### Locating a target electron affinity within sheets that contain selenium

The electron affinity of 15 sheets that contain selenium is computed candidate by candidate at the optB88-vdW level in CP2K until a value of 5.443 eV within 0.100 eV is obtained. Below, the candidates are given with the band gap known from earlier calculations.

| candidate | form | band gap (eV) |
|---|---|---|
| Bi5SbSe9 | single layer | 0.840 |
| WSe2 | 5 layers | 1.112 |
| Ge2SeS | single layer | 1.609 |
| BiSbTe2Se | single layer | 0.789 |
| ZrSnSe2S2 | single layer | 0.000 |
| GaSe | single layer | 1.730 |
| ZrSe2 | single layer | 0.520 |
| Bi2Sb4Se9 | single layer | 0.690 |
| Zr2HfTiSe8 | single layer | 0.187 |
| HfSeS | 2 layers | 0.705 |
| Pb2SeS | single layer | 1.554 |
| Sb2Se3 | turned 180°, Se over Se | 0.454 |
| Pb8Se5S3 | single layer | 1.511 |
| InSe | single layer | 1.420 |
| BiSb3Se6 | single layer | 0.687 |

Candidates are selected on the basis that, for sheets that contain selenium, earlier results mostly link a larger band gap with a smaller electron affinity.

The first candidate, ZrSe2, yields an electron affinity of 5.308 eV.

A smaller band gap is sought next because the value is too low, and Sb2Se3, with a band gap of 0.454 eV, gives 5.131 eV.

The value obtained for Sb2Se3 does not follow the expected trend, suggesting that factors other than band gap play a role. Further candidates are calculated. A smaller band gap is sought next because the value is too low, and Zr2HfTiSe8, with a band gap of 0.187 eV, gives 5.474 eV.

This crystal is therefore the one sought, and the search was ended after three runs.